### Which share of Ni replaced by Mn brings the density of Fe2CoNi3Pt2 (C2/m) to its target value

We have been determining, by calculation with MACE-MPA-0 in MACE, which share of Ni replaced by Mn gives Fe2CoNi3Pt2 (C2/m) a density of 11.61 g/cm³ to within 0.03 g/cm³. The set of settings we were able to run comprises 0, 33.3, 66.7 and 100 % and nothing else.

A first run at 100 % yielded 11.39 g/cm³. Since the first result was too low and had come from a setting at the edge of the range, every remaining candidate lay on a single side of it. The search moved to 33.3 %, and this run gave 11.74 g/cm³. Drawing a straight line through the two most recent results puts the target near 58 %. We therefore chose 66.7 %, which is as close as the settings allow, and found 11.60 g/cm³. The result matches the target of 11.61 g/cm³ within the tolerance, and with three runs made the search was finished.